# Tuning the mean nearest-neighbour distance of Ti3SiC2 (P6_3/mmc) through the shear strain between [11-20] and [0001]

Target: a mean nearest-neighbour distance of 2.2055 Å for Ti3SiC2 (P6_3/mmc), within 0.0007 Å. The shear strain between [11-20] and [0001] is varied in r2SCAN runs with the unnamed plane-wave code. We can run at 0, +0.75, +1.5 and +2.25 % only.

At +0.75 %, the first run gives 2.2006 Å. This is below the target. With a single run the direction is unclear, so +1.5 % is tried next: 2.1959 Å. A straight line through the last two runs reaches the target at about -0.03 %. The nearest available setting, 0 %, gives 2.2054 Å. With this result inside the tolerance, the search is complete.